## Biaxial strain in the (001) plane as a control on the volume per atom of Ti3WSi3Ge (Pm)

We search for the biaxial strain in the (001) plane that brings the volume per atom of Ti3WSi3Ge (Pm) to 15.03 Å³ within 0.03 Å³, using r2SCAN in the unnamed plane-wave code. Runs are available at -1.2, 0, +1.2 and +2.4 % and at no other setting.

A first calculation at +2.4 % gives 15.43 Å³. With the value too high, the study turns to the side that the physics favours, because stretching a crystal usually gives it more volume. It runs 0 % and obtains 15.04 Å³. With this the search reaches 15.03 Å³ within the tolerance and stops.